At which strain along [1-100] under uniaxial stress does the mean nearest-neighbour distance of ZnS (P6_3mc) reach 2.307 Å, within 0.001 Å? Calculations with PBEsol in VASP answer this question. Calculations can only be run at -3, -2, -1 and 0 %.

At −3 %, the first run gives 2.303 Å. It is known that stretching a crystal usually moves its atoms apart. As the current value is too low, the next setting is −1 %, and it gives 2.314 Å.

From a linear estimate through the last two runs, the target lies at about −2.3 %. The closest setting, −2 %, gives 2.308 Å. That is close enough to 2.307 Å, so the search stops after three runs.